Using PBEsol in GPAW 26.7.0, we look for the biaxial strain in the (001) plane at which PtMo3 (Pm-3n) reaches a volume per atom of 15.40 Å³, allowing a deviation of 0.04 Å³. Runs exist for -2, -1, 0, +1 and +2 % and for no other settings, so the question has to be answered on this grid.

Our first run is at 0 %. It gives 15.21 Å³. Our current result is too low. We know from physics that stretching a crystal usually gives it more volume. This points to +2 % as the next setting, and the calculation gives 15.63 Å³. A straight line through the last two runs reaches the target at about +0.9 %. The nearest setting available is +1 %, which gives 15.42 Å³. This is within the tolerance of the target, so the search ends here.